The question addressed here is what pressure gives CuBiSeO (P4/nmm) a lattice parameter c of 8.74 Å, allowing a deviation of 0.03 Å. It is answered by calculations with PET-OMat-S in UPET 0.3.1. Calculations are available only at 0, 2.5, 5, 7.5 and 10 GPa.

Starting at 2.5 GPa, the calculation returns 8.96 Å. The result up to this point is too high. Given that pressure usually shortens the lattice parameters, the setting 5 GPa is taken next, and it gives 8.82 Å.

Fitting a straight line to the two most recent points suggests about 6.4 GPa. The closest setting that can be used is 7.5 GPa, where the result is 8.68 Å. The target of 8.74 Å lies between the results for 5 GPa and 7.5 GPa, which are neighbouring settings, but neither result falls within the tolerance. The closer of the two is 7.5 GPa, with 8.68 Å. Linear interpolation between the two results places the target at about 6.4 GPa.

The following table gives all runs described above, in the order in which they were made.

| pressure (GPa) | c (Å) |
|---|---|
| 2.5 | 8.96 |
| 5 | 8.82 |
| 7.5 | 8.68 |